Question: which of 9 crystals that contain germanium reaches a maximum zone-centre phonon frequency without LO shift of 374.8 cm⁻¹, within 10.0 cm⁻¹? I compute candidates one by one using PBE in CP2K 2026.2. Known mean nearest-neighbour distances from earlier calculations, one per candidate:

| candidate | mean nearest-neighbour distance (Å) |
|---|---|
| Si5Ge6Sn (C2) | 2.447 |
| Ge3Sn3Pb4 (Imm2) | 2.795 |
| IrWGe2 (Heusler) | 2.690 |
| Ge3Se2S (I4/mmm) | 2.756 |
| LuCo2SiGe (I4mm) | 2.413 |
| LaIrGe3 (I4mm) | 2.618 |
| SiGe5 (P3m1) | 2.464 |
| Si4GeSn (P3m1) | 2.433 |
| ZrHfGe2O8 (I-4m2) | 1.831 |

Earlier results for crystals that contain germanium show that those with a larger mean nearest-neighbour distance mostly have a lower maximum zone-centre phonon frequency without LO shift. I use this to guide the choice.

1. The search begins with ZrHfGe2O8, with a maximum zone-centre phonon frequency without LO shift of 852.6 cm⁻¹.
2. That is too high, so I turn to a crystal with a larger mean nearest-neighbour distance: SiGe5, at 2.464 Å. It gives 371.5 cm⁻¹.

This is the crystal I was looking for, so the search ends here.